# Setting the strain along [110] under uniaxial stress to hit a target mean nearest-neighbour distance for MgIn2 (I4/mmm)

To find the strain along [110] under uniaxial stress that gives MgIn2 (I4/mmm) a mean nearest-neighbour distance of 3.176 Å (within 0.003 Å), I ran SIESTA 5.4.2 with vdW-DF-cx at several settings. Keep in mind that the settings are limited to 0, +1.5, +3 and +4.5 %.

First I tried +1.5 %. The result was 3.151 Å.

That is too low. One run doesn't tell which way to go, so I ran a second one at 0 %. It gave 3.175 Å.

This lies within the tolerance of the target. The search took two runs.